The goal is a mean nearest-neighbour distance of 2.1039 Å, within 0.0010 Å, for Mg2ZnO3 (Pmmm), and the setting we vary is the pressure. All runs use PBEsol in GPAW. The calculations can only be carried out at 0, 1.5, 3, 4.5 and 6 GPa, so the answer has to come from among these settings.

The first run, at 0 GPa, gives 2.1103 Å.

Our current value is too high. Physics points the way here: pressure usually brings the atoms closer together. Following that, we moved to 3 GPa and obtained 2.0981 Å.

A straight line through the last two runs reaches the target at about 1.6 GPa. The nearest available setting is 1.5 GPa, and it gives 2.1041 Å.

With that, the result sits within the tolerance of the target, and the search closes after three runs.